The aim is to identify, among 13 crystals that contain sulfur, a crystal with a minimum direct gap within 0.050 eV of 0.787 eV. The minimum direct gap is obtained with PBE in ABINIT for a single candidate at a time. Structural relaxation preceded these calculations and was carried out with PBEsol. As a guide, the table below gives the mean atomic mass, which is known for every candidate:

```
candidate  structure  mean atomic mass (u)
BePb3SeS3        R3m                 100.7
Cd2SeS        Pmn2_1                  84.0
MgSnSeS          R3m                  63.5
Al2S3             Cc                  30.0
CdZnS2           R3m                  60.5
MgCdSeS         Pmm2                  61.9
CdZnS2         P-6m2                  60.5
MgZnSeS          R3m                  50.2
KAg2PS4        I-42m                  51.8
Cd2SeS          P3m1                  84.0
AlGaIn2S6      P-6m2                  51.9
MgCdS2          P3m1                  50.2
Zn2SeS           R3m                  60.4
```

The selection is guided by a trend found earlier for crystals that contain sulfur: those with a higher mean atomic mass tend to have a smaller minimum direct gap.

The first calculation concerns Al2S3, and the result is 2.949 eV.

This is too high, so a crystal with a higher mean atomic mass is taken next: Cd2SeS (Pmn2_1), whose mean atomic mass is 84.0 u. It gives 0.802 eV.

Since this result is within the tolerance, the crystal in question is the one looked for.